We search for the share of Na replaced by Ag that brings the lattice parameter a of NaLiS (half-Heusler) to 6.0130 Å, with a tolerance of 0.0100 Å. Each run uses PET-OMAD-S in UPET 0.3.1. Only the settings 0, 25, 50 and 75 % are available for runs.

We start at 25 % and obtain 6.0823 Å.

The result exceeds the target. A second run at 75 % is needed to see the trend, and it yields 5.9533 Å.

A straight line through the last two runs reaches the target at about 52 %. The nearest available setting is 50 %, which gives 6.0129 Å.

This falls within the tolerance. The search is complete after three runs.